## Finding the pressure that gives ZnSnSb2 (I-42d) a chosen lattice parameter a

For ZnSnSb2 (I-42d), what pressure gives a lattice parameter a of 6.2335 Å within 0.0070 Å? Calculations with r2SCAN, done in the unnamed code, will tell us. Keep in mind that the search is limited to the settings 0, 1, 2 and 4 GPa, because runs can only be carried out at these.

At 0 GPa, the starting point, the calculation yields 6.3108 Å. The result so far is too high. Since pressure usually shortens the lattice parameters, the next setting should lie on the side that corrects this, so we ran 1 GPa, which gave 6.2699 Å.

The last two runs define a straight line, and it meets the target at about 1.9 GPa. Since 2 GPa is the nearest setting we can use, we run there and find 6.2311 Å. This result meets the target within the tolerance, so we stopped the search at this point.